This search covers 13 crystals that contain magnesium. The target is an effective electron mass of 0.14 mₑ, within 0.03 mₑ, calculated with PBEsol in VASP 6.6.1 for one candidate at a time. Earlier calculations give the band gap of each candidate, listed below.

\begin{tabular}{lrr}
\hline
candidate & structure & band gap (eV) \\
\hline
Mg3Cd5Hg2Se8S2 & Pm & 0.36 \\
Mg5Se2S3 & Cm & 2.73 \\
Mg2Zn2SiGeO8 & Imm2 & 2.43 \\
MgZnFeH6 & F-43m & 1.92 \\
NaMgHCl2 & P2/m & 4.03 \\
Ca2Mg4Bi3Sb & P3m1 & 0.64 \\
MgGa3InCdO8 & R3m & 1.90 \\
Mg3Zn3W2N8 & Pm & 2.96 \\
Mg3Se2S & P3m1 & 2.56 \\
Mg3CdS4 & P-43m & 2.62 \\
MgCd2Se3 & I-4m2 & 1.08 \\
Mg4ZnSnO6 & P2/m & 0.92 \\
Mg6SeS5 & P31m & 3.14 \\
\hline
\end{tabular}

Among crystals that contain magnesium, a larger band gap has in earlier results mostly gone with a larger effective electron mass. The search makes use of this. Starting with Mg3Zn3W2N8, the result is 0.99 mₑ. The result exceeds the target, so the search turns to a smaller band gap. With Mg3Cd5Hg2Se8S2, whose band gap is 0.36 eV, the value is 0.06 mₑ. The last two results, joined by a straight line, point to a band gap near 0.58 eV. The closest remaining candidate, Ca2Mg4Bi3Sb (0.64 eV), gives 0.29 mₑ. Status: no match. Wanted band gap: between 0.36 eV and 0.64 eV, as inferred from the results so far and the search rule. Untried candidates in that range: none. Closest result: Mg3Cd5Hg2Se8S2, 0.06 mₑ.